I want the strain along [110] under uniaxial stress at which the volume per atom of RuSi (CsCl type) reaches 12.318 Å³, within 0.005 Å³. I calculate it with PBEsol in the unnamed code. The available settings are -1.5, -0.75, 0, +0.75 and +1.5 %, and nothing in between.

First run, at +0.75 %: 12.341 Å³. The value so far is too high. Since stretching a crystal usually gives it more volume, I moved to −0.75 %, which gave 12.294 Å³.

The last two points, joined by a straight line, put the target near +0.02 %. Closest available: 0 %. It gives 12.316 Å³. This result is within the tolerance, so no further runs are needed.